Question: which of 12 crystals of three elements has a formation energy of −0.444 eV/atom, within 0.070 eV/atom? Method: r2SCAN in the unnamed code, one candidate per run.

Earlier calculations provide these values of the mean nearest-neighbour distance:

| candidate | structure | mean nearest-neighbour distance (Å) |
|---|---|---|
| Ta2VB6 | R-3m | 1.96 |
| KSbO3 | R-3 | 2.12 |
| NbAl2Ni | I-4m2 | 2.68 |
| Ti2VC3 | I4/mmm | 2.10 |
| WMo3N4 | C2/m | 2.16 |
| GaIn4P5 | R3m | 2.49 |
| Ge4Se3S | Pmmm | 2.76 |
| V12Al3Sn | Fm-3 | 2.47 |
| GeSb2Te4 | I-4m2 | 3.01 |
| Si3Ge4Sn | R3m | 2.42 |
| AlSbO3 | R3m | 1.89 |
| Hg3TeS2 | P3m1 | 2.60 |

Among crystals of three elements, those with a larger mean nearest-neighbour distance mostly have a higher formation energy. The search uses this as a guide.

1. Si3Ge4Sn is calculated first. It gives 0.066 eV/atom.
2. Too high. WMo3N4 is chosen next for its smaller mean nearest-neighbour distance of 2.16 Å. The result is −0.438 eV/atom.

This is within tolerance. The search ends with WMo3N4, at −0.438 eV/atom, after two runs.